# Finding the strain along [010] under uniaxial stress at which Mg2PN3 (Cmc2_1) reaches a target volume per atom

I search for the strain along [010] under uniaxial stress that brings the volume per atom of Mg2PN3 (Cmc2_1) to 10.809 Å³ ± 0.008 Å³, calculating with PET-OMAD-S in UPET. Runs are available at -2.4, -1.2, 0, +1.2 and +2.4 % and at no other settings.

Run one, at 0 %: 10.840 Å³.

Result so far: too high. It is known that stretching a crystal usually gives it more volume, which points to -1.2 %. That run gives 10.805 Å³. This result lies within the tolerance of the target, and I stop after two runs.